Tuning the band gap of Sr2HfTiO6 (Amm2) by strain along [010] under uniaxial stress

The band gap of Sr2HfTiO6 (Amm2) should come to 2.555 eV, within 0.007 eV. The strain along [010] under uniaxial stress that achieves this is sought with PBE in CP2K. Before these calculations, all structures had been relaxed with PBEsol. The available settings are -4.5, -3, -1.5 and 0 %, and nothing in between can be run.

A first calculation at 0 % returns 2.639 eV. Already at an end of the range, the first run gave a value that is too high. That leaves settings on one side only. Next is -3 %, which gives 2.557 eV. This lies within the tolerance. Done in two runs.